This search determined the pressure at which the volume per atom of Ce4Cu2AuPd (Pmmm) equalled 20.879 Å³ within 0.060 Å³, using PBE in VASP. Calculations could be carried out only at 0, 1, 2, 3 and 4 GPa.

Starting at 0 GPa, the calculation returned 21.564 Å³. The value so far was too high. Since pressure lowers the volume per atom, the next run used 1 GPa, which gave 21.222 Å³. A linear estimate from the last two runs gave about 2.0 GPa, and the calculation was therefore made at 2 GPa, the nearest setting, yielding 20.918 Å³. The target of 20.879 Å³ was thereby met within the tolerance, and the search ended after three runs.

A record of all runs, kept in the order in which they were made, follows.

<table>
<tr><th>pressure (GPa)</th><th>volume per atom (Å³)</th></tr>
<tr><td>0</td><td>21.564</td></tr>
<tr><td>1</td><td>21.222</td></tr>
<tr><td>2</td><td>20.918</td></tr>
</table>